The task is to find, among 14 crystals that contain tin, a crystal with an effective hole mass of 0.600 mₑ, give or take 0.070 mₑ. Calculations with rev-vdW-DF2, carried out in VASP, are made for one candidate after another. The minimum direct gap of every candidate is already known from earlier calculations, as the following table shows.

| candidate | structure | minimum direct gap (eV) |
|---|---|---|
| HfSnS4 | P3m1 | 1.665 |
| Zr2Sn3Se5S5 | P3m1 | 0.890 |
| SiSnC2 | P-6m2 | 0.687 |
| MgSnP2S6 | C2 | 2.070 |
| SnPbTeS | Amm2 | 0.583 |
| GeSnS2 | Pmn2_1 | 1.142 |
| Sn2H2Se | C2/m | 0.988 |
| SnPb3O4 | I4mm | 1.886 |
| ZnSn5O6 | P4mm | 1.312 |
| SnSeS | P6_3mc | 0.833 |
| SnPO3 | C2/m | 2.049 |
| GeSnS4 | P-3m1 | 1.022 |
| PtSnP2Se6 | C2 | 0.739 |
| PtSnS4 | P2/m | 1.194 |

Since earlier results for crystals that contain tin show that a larger minimum direct gap mostly goes with a larger effective hole mass, the minimum direct gap of each candidate serves as a guide in choosing which one to try.

1. The search begins with SnPb3O4, which yields 2.908 mₑ.
2. Being above the target, the result points toward a smaller minimum direct gap, so we calculate SiSnC2 (0.687 eV) and find 0.593 mₑ.

This is within the tolerance around the target of 0.600 mₑ, so the crystal sought has been found.